Screening crystals of four elements for a target mean nearest-neighbour distance

The task is to find a crystal with a mean nearest-neighbour distance of 3.098 Å among 11 crystals of four elements. A result within 0.040 Å counts. We run PET-OMAD-S in UPET, one candidate at a time.

The mean atomic mass needs no new calculation. Here are the known values for all candidates.

```
candidate            mean atomic mass (u)
MgCu3Se2S2 (P3m1)                      55
CsAgPb2Br6 (P4/mmm)                   113
Na2Mg3P2S (P4/mmm)                     27
CuAg3Au2Sn6 (R-3)                     124
AlTlSeS (R3m)                          86
Sc4ZnGa2Ru (R-3m)                      61
KLi3H8N4 (I-4)                          8
Hf2CoNi3Si4 (Cm)                       70
YScB4N6 (Cm)                           22
Al2In2Sb3As (Fmm2)                     90
Zr2TiGeO8 (Cm)                         36
```

In earlier results for crystals of four elements, mean atomic mass and mean nearest-neighbour distance mostly rise together. So we pick candidates by their mean atomic mass.

1. Candidate one is Sc4ZnGa2Ru, with a result of 2.781 Å.
2. Since the value is too low, a crystal with a higher mean atomic mass is chosen next. This is AlTlSeS, with 86 u, and it gives 2.661 Å.
3. With AlTlSeS, we got further from the target, not closer. The rule of thumb failed here. Other factors matter besides the mean atomic mass. The search continues. To bring the value up, the next candidate has a higher mean atomic mass: CsAgPb2Br6 (113 u). The result is 3.092 Å.

That is our crystal. In total we made three runs.